This search addresses the strain along [110] under uniaxial stress at which Nb3Sb (Pm-3n) attains a volume per atom of 18.436 Å³ (tolerance 0.010 Å³), using VASP 6.6.1 at the PBE level. Only the settings -1, 0, +1 and +2 % were accessible to the calculations.

The search is started at 0 %, where 18.516 Å³ is obtained. The current value was too high. Given that stretching a crystal usually gives it more volume, a run at -1 % was carried out, and 18.442 Å³ was found. The result falls within the tolerance, and the search was terminated at this point.